### Locating the pressure at which Si (I-43m) attains a target volume per atom

At which pressure does the volume per atom of Si (I-43m) come to 21.45 Å³, within 0.03 Å³? This question is addressed by spline MEAM calculations performed with LAMMPS 22 Jul 2025. No settings other than 0, 0.5, 1, 1.5 and 2 GPa were included in the calculations.

The search begins at 0 GPa, where the value is 21.99 Å³. The present value is too high. Because pressure lowers the volume per atom, the appropriate next setting is 0.5 GPa, and this yields 21.85 Å³.

A linear estimate from the two latest runs gives approximately 1.93 GPa. Running at the nearest available setting, 2 GPa, yields 21.43 Å³. As this matches 21.45 Å³ within the tolerance, the procedure is complete after three runs.